This section describes a search for the strain along [1-100] under uniaxial stress that brings the minimum direct gap of WS2 (P6_3/mmc) to 1.722 eV, within 0.008 eV. All runs use LDA in FLEUR MaX-R8.1. All calculations were performed on structures that had been relaxed beforehand with PBE+D3(BJ). Runs can be carried out at -1.5, -0.75, 0, +0.75 and +1.5 % only.

The first run, at 0 %, gives 1.810 eV. As the value is too high and its dependence on the setting is not yet known, the next run is made at +0.75 %, with the result 1.767 eV. The straight line through the two latest results crosses the target at about +1.53 %. Accordingly, the next run is made at +1.5 %, the closest available setting. It gives 1.726 eV. This value agrees with the target of 1.722 eV within the tolerance, so no further run is required.